At which strain along [001] under uniaxial stress does the volume per atom of FeCo2NiB4 (Amm2) come to 7.836 Å³, within 0.005 Å³? This was determined from PET-OMat-S calculations in UPET 0.3.1. Apart from -1.2, 0, +1.2 and +2.4 %, no settings are accessible to the runs.

A first calculation was made at 0 %, giving 7.866 Å³.

The value so far is too high. Since stretching a crystal usually gives it more volume, the next run uses -1.2 %, which gives 7.836 Å³.

That lies within the tolerance, and no further runs were needed.